Screening crystals that contain lanthanum for a target effective electron mass

Here we search 10 crystals that contain lanthanum for an effective electron mass of 0.69 mₑ, allowing 0.04 mₑ either way. Every calculation is an r2SCAN+rVV10 run in the unnamed code, made for one candidate before moving on. For each candidate the band gap has been calculated before, and the values are listed in the table.

```
candidate      structure  band gap (eV)
LaYTa2S8              Cm           0.40
La3LuO6               Cm           4.24
LaLuTa2S8             Cm           0.52
LaGa2BiO6          I-42m           2.90
La2BeSb2Te         P-6m2           0.84
LaTaO4              P2/c           4.43
KLaTi2O6           I-42m           2.35
La3YO6                Cm           4.25
LaNiBi      half-Heusler           0.50
LaBiS2O           P4/nmm           1.09
```

Among crystals that contain lanthanum, a larger band gap has mostly gone with a larger effective electron mass in earlier results, and this guides which candidate to try. The first candidate is LaTaO4, whose effective electron mass comes out at 1.58 mₑ. Since the value is too high, we choose LaBiS2O, with a smaller band gap of 1.09 eV, and obtain 0.24 mₑ. From a linear estimate, a band gap of about 2.21 eV should hit the target. Of the remaining crystals, KLaTi2O6 is closest at 2.35 eV, and its result is 1.12 mₑ. Taking the results so far together with the rule that has guided the search, the crystal we are looking for should have a band gap between 1.09 eV and 2.35 eV. None of the candidates not yet tried falls within that range, so the search ends here. The closest result was that of KLaTi2O6, at 1.12 mₑ.